# Selection from crystals of three elements on the basis of effective electron mass

The aim was to find which of 12 crystals of three elements has an effective electron mass of 0.33 mₑ to within 0.03 mₑ. Candidates were calculated one after another with VASP 6.6.1 at the r2SCAN level. The crystal structures had been relaxed beforehand with PBE. The band gap of each candidate, as known from earlier calculations, is listed in the following table.

| candidate | band gap (eV) |
|---|---|
| MgZn4S5 (R3m) | 2.696 |
| Sc4GaN5 (C2/m) | 0.848 |
| SrPbCl4 (R-3m) | 4.598 |
| CaPbO2 (Pmma) | 1.870 |
| Ge3Sn3N8 (Pm) | 0.929 |
| Si3SnS8 (C2) | 2.649 |
| YTaO4 (I4_1md) | 3.762 |
| SnAs2S4 (Pnma) | 0.846 |
| Al2CS (R3m) | 1.240 |
| Pb5Te4S (I4/mmm) | 0.720 |
| BaSrO2 (P4/mmm) | 2.638 |
| TiSiO4 (P-42_1m) | 2.017 |

Among crystals of three elements, a larger band gap has been found in earlier results to go mostly with a larger effective electron mass, and the selection was guided accordingly.

The first candidate was YTaO4, for which an effective electron mass of 1.07 mₑ was obtained. This result is too high, so a crystal with a smaller band gap was chosen next: TiSiO4, whose band gap is 2.017 eV. It gave 2.27 mₑ. Contrary to expectation, the value obtained for TiSiO4 lies further from the target, showing that the band gap alone does not govern the outcome. The search was continued. Since the value exceeded the target, Pb5Te4S, with a smaller band gap of 0.720 eV, was calculated next, yielding 0.23 mₑ. A straight line through the last two results put the target at a band gap of about 0.784 eV. Of the candidates left, SnAs2S4 came nearest, at 0.846 eV, and gave 0.28 mₑ. A crystal with a larger band gap was required, since the result was too low. For Ge3Sn3N8, with 0.929 eV, the calculation yielded 0.16 mₑ. The value for Ge3Sn3N8 runs against the assumed trend and lies further from the target, which shows that more than the band gap is involved. Further candidates were considered. Since the value fell short of the target, Al2CS, with a larger band gap of 1.240 eV, was calculated next, yielding 0.33 mₑ. This crystal matches the target of 0.33 mₑ within the tolerance and was accordingly taken as the result of the search.